**Determination of the number of layers that gave SnO (P4/nmm) the wanted electron affinity**

At which number of layers does the electron affinity of SnO (P4/nmm) come to 2.5 eV, within 0.1 eV? LDA calculations in GPAW 26.7.0 were used to find out. Before these calculations, all structures were relaxed with PBE+D3(BJ). The calculations could be set up at 1, 2, 3 and 4 layers and at no other settings.

At 2 layers, the initial run yielded 3.6 eV. The first value was above the target. A probe at 4 layers was made next and yielded 4.1 eV. Since the step had gone the wrong way, the next run was made at 1 layer, giving 2.5 eV. This was within the tolerance, and the search ended after three runs.